### Results of the transverse speed of sound search over crystals of space group R32

The question was which of 15 crystals of space group R32 has a transverse speed of sound of 2.090 km/s, within 0.090 km/s. I calculated the transverse speed of sound one candidate at a time with SevenNet-0 in SevenNet.

From calculations done before, the mean nearest-neighbour distance of each candidate is as follows:

| candidate | mean nearest-neighbour distance (Å) |
|---|---|
| ZnSnO3 | 2.0568 |
| Ba3Cd3SiGe2 | 3.0126 |
| AlInO3 | 1.9913 |
| ScAl3O6 | 1.9207 |
| ScInO3 | 2.1212 |
| ScIn3O6 | 2.1307 |
| ScGaO3 | 2.0166 |
| Zr3Nb3Hg2 | 2.8071 |
| Na3LiTa4O12 | 2.0639 |
| YAlO3 | 2.0259 |
| Al2GaInO6 | 1.9469 |
| Cr3Pt2W3 | 2.5042 |
| CdSnS3 | 2.5836 |
| LuYO3 | 2.2193 |
| Co5Pd | 2.4955 |

The guide here was a trend from earlier results for crystals of space group R32, in which a larger mean nearest-neighbour distance mostly comes with a lower transverse speed of sound. YAlO3 came first and gave 3.975 km/s. With the result too high, CdSnS3 came next because of its larger mean nearest-neighbour distance (2.5836 Å). It gave 1.726 km/s. Drawing a straight line through the last two points suggests a mean nearest-neighbour distance of roughly 2.4933 Å. The closest remaining candidate is Co5Pd, at 2.4955 Å, which gave 2.257 km/s. A straight line through the last two results puts the target at a mean nearest-neighbour distance of about 2.5232 Å. Of the candidates left, Cr3Pt2W3 comes nearest (2.5042 Å), and it gave 1.811 km/s. The search has come to an end without a match. Going by the results so far and the rule that guided the search, the crystal we want should have a mean nearest-neighbour distance between 2.4955 Å and 2.5042 Å, but none of the untried candidates falls in that range. The closest I got was Co5Pd, at 2.257 km/s.